Finding the number of layers that gives PbSe (Cmcm) a target band gap

Using GPAW at the HSE06@PBE level, we search for the number of layers that brings the band gap of PbSe (Cmcm) to 1.569 eV within 0.020 eV. The structures used here come from relaxations with rev-vdW-DF2. We considered exclusively the values 1, 2, 3 and 4 layers.

We start at 1 layer and obtain 1.704 eV. An initial calculation at the limit of the range gave a value above the target. Only settings in one direction are therefore left, and 2 layers follows with 1.560 eV. With 1.560 eV at 2 layers, the target of 1.569 eV is reached in two runs.